The aim is to find the share of Nb replaced by Ta at which Nb (bcc) reaches a volume per atom of 17.45 Å³, to within 0.01 Å³. We use PBEsol calculations, run in VASP 6.6.1. We can only run the calculation at 0, 25, 50, 75 and 100 %.

The first run, at 100 %, gives 17.68 Å³.

A first run at the outermost setting gave a value that was too high. The only way to go from there is toward the other end, so we tried 50 % next and got 17.57 Å³.

The last step went the right way but not far enough, so we go further, to 25 %. That gives 17.51 Å³.

The last step helped but did not go far enough, so we move on to 0 %. The result there is 17.45 Å³.

That is within the tolerance, so the search stops here.